# Search over biaxial strain in the (0001) plane for a given band gap of ZnS (wurtzite)

Task: set the biaxial strain in the (0001) plane so that the band gap of ZnS (wurtzite) is 2.00 eV, within 0.01 eV. Method: PBE. Program: VASP 6.6.1. Only the settings -0.75, 0, +0.75 and +1.5 % can be computed.

The search starts at 0 %. The result is 2.07 eV. The result lies above the target. A second run at +1.5 % is needed to find the direction. It gives 2.00 eV. The result is close enough to the target. No further run is needed.